## Finding the biaxial strain in the (001) plane that gives Cd2Hg2Te2SeS (Pmm2) a chosen strain normal to the plane

We look for the biaxial strain in the (001) plane that gives Cd2Hg2Te2SeS (Pmm2) a strain normal to the plane of 0.75 %, to within 0.20 %. Each run is a PET-OMat-S+D3(BJ) calculation in UPET. Only a limited set of settings is available. It consists of -1, -0.5, +0.5 and +1 %.

The first run, at +1 %, gives -1.52 %. Our value is too low. Because a crystal that is stretched in a plane usually gets thinner across it, the search moves toward +0.5 %. That run gives -0.74 %.

By a straight line through the last two points, the target lies at about -0.46 %. The run at -0.5 %, the nearest setting, gives 0.78 %. The result matches 0.75 % within the tolerance. We stop here.